Which of 10 crystals that contain zirconium has a mean nearest-neighbour distance of 2.15 Å, within 0.02 Å? The mean nearest-neighbour distance is calculated for one candidate at a time with MACE-MPA-0 in MACE. The candidates and their known mean atomic masses are as follows.

\begin{tabular}{lrr}
\hline
candidate & structure & mean atomic mass (u) \\
\hline
Na3Zr3In2C2 & P-4m2 & 59.6 \\
ZrTi2N3 & Immm & 38.2 \\
Zr4CoAg & I422 & 88.6 \\
ZrSn3O8 & I-42m & 47.9 \\
ZrHfSi2O8 & I-4 & 37.8 \\
ZrHfNb2O8 & Cm & 48.6 \\
MgZrO3 & R-3 & 32.7 \\
ZrHfSn2O6 & P4/mmm & 60.3 \\
ZrAlMoN3 & I4mm & 42.7 \\
Zr2Hf3TiN6 & C2/m & 70.8 \\
\hline
\end{tabular}

Previous work on crystals that contain zirconium shows that their mean atomic masses and mean nearest-neighbour distances mostly increase together, which guides the selection.

The calculation for ZrHfSi2O8, the first candidate, gives 1.75 Å. The result is below the target. We turn to ZrHfSn2O6, whose mean atomic mass is higher at 60.3 u, and obtain 2.24 Å. The last two results, joined by a straight line, reach the target at a mean atomic mass of about 56.2 u. Next comes Na3Zr3In2C2, the closest left at 59.6 u, which gives 2.49 Å. The calculation for Na3Zr3In2C2 moved away from the target. The mean atomic mass is therefore not the only guide, but the search goes on. Since the value exceeds the target, ZrTi2N3 follows, with a lower mean atomic mass of 38.2 u. It yields 2.14 Å. That settles the search: this crystal is the one wanted.